The question here is at which biaxial strain in its plane the minimum direct gap of MoSe2 (single layer) reaches 1.60 eV, within 0.03 eV, and calculations with PBEsol in FLEUR MaX-R8.1 are used to answer it. All structures had first been relaxed with PBE, and the present calculations were carried out on these relaxed structures. Runs are possible at no settings other than -3, -1.5, 0, +1.5 and +3 %, so the question can be answered only to within the spacing of this set.

A first calculation at -3 % yields 1.77 eV.

The search began at an end of the available settings, where the result proved too high. With every remaining option on the opposite side, the natural next step was -1.5 %, and it produced 1.61 eV.

That is close enough to 1.60 eV, so no further run is needed.